Our task is to find the strain along [11-20] under uniaxial stress at which Zn2SeS (P3m1) has a uniaxial stress of 0.6 GPa, within 0.1 GPa. Calculations with PBE, run in VASP, will answer it. Only the settings -1.5, -0.75, +0.75 and +1.5 % are open to calculation, and no values in between can be tried.

The search opens with a run at +1.5 %, which gives 1.1 GPa. So far the value is too high. Physics gives a clear hint here: more stretching needs more tensile stress. Following that hint, we move to +0.75 % and obtain 0.6 GPa. This meets the tolerance, and no further runs are needed.